Among 10 crystals that contain magnesium, we seek one with a band gap of 1.1 eV, allowing a deviation of 0.1 eV. Each candidate is calculated separately with PBE, using CP2K. Structural relaxation was done in a separate, earlier step with r2SCAN, and the values here were computed on the resulting structures.

For every candidate, the mean atomic mass is known in advance and is listed in the following table.

<table>
<tr><th>candidate</th><th>structure</th><th>mean atomic mass (u)</th></tr>
<tr><td>La2MgInAg4</td><td>P4/mmm</td><td>106.05</td></tr>
<tr><td>Mg2Cd4Se3S3</td><td>P3m1</td><td>69.28</td></tr>
<tr><td>MgSiO3</td><td>Cm</td><td>20.08</td></tr>
<tr><td>Mg2ScPO2</td><td>I4/mmm</td><td>26.09</td></tr>
<tr><td>MgZrAl2O6</td><td>P4/mmm</td><td>26.55</td></tr>
<tr><td>La4Mg3InAg8</td><td>Pm-3m</td><td>100.40</td></tr>
<tr><td>Mg2SiO4</td><td>Pnma</td><td>20.10</td></tr>
<tr><td>Mg3Au</td><td>P6_3/mmc</td><td>67.47</td></tr>
<tr><td>MgSc2PbO6</td><td>Imm2</td><td>41.74</td></tr>
<tr><td>MgHg3S4</td><td>Pm</td><td>94.29</td></tr>
</table>

In earlier results for crystals that contain magnesium, a smaller band gap mostly appears together with a higher mean atomic mass, and the search used this relation to decide which candidates to calculate.

Calculating La4Mg3InAg8 first yields a band gap of 0.0 eV. The value falls short, so Mg2Cd4Se3S3 is calculated next, as its mean atomic mass of 69.28 u is lower. This gives 1.1 eV. This crystal is the one that was looked for, and the search stopped here.